## Finding a target elastic constant C44 among crystals of space group F-43m that contain platinum

Question for this entry: which of the 10 crystals of space group F-43m that contain platinum reaches an elastic constant C44 of 80.04 GPa (within 4.00 GPa)? Each candidate gets its own PET-OMat-S calculation in UPET 0.3.1. Here is the mean nearest-neighbour distance of each candidate, as known from earlier work:

| candidate | mean nearest-neighbour distance (Å) |
|---|---|
| MnGaCuPt | 2.64 |
| CuAgPtSn | 2.79 |
| MnGaPtOs | 2.65 |
| YZrPt4 | 2.84 |
| NaInPtPb | 3.03 |
| GdAgHgPt | 3.03 |
| LiTiFePt | 2.59 |
| ScZrPt4 | 2.81 |
| AlFeNiPt | 2.58 |
| AlCoAgPt | 2.66 |

For crystals of space group F-43m that contain platinum, earlier results suggest that when the mean nearest-neighbour distance is larger, the elastic constant C44 is mostly lower. That guides my next pick.

Starting with YZrPt4, I get an elastic constant C44 of 48.77 GPa. Below target. Next candidate: AlCoAgPt, mean nearest-neighbour distance 2.66 Å, which is smaller. It gives 49.77 GPa. The result is below the target, so I picked AlFeNiPt, with a smaller mean nearest-neighbour distance of 2.58 Å. Result: 77.38 GPa. That matches 80.04 GPa within tolerance, so I have my crystal.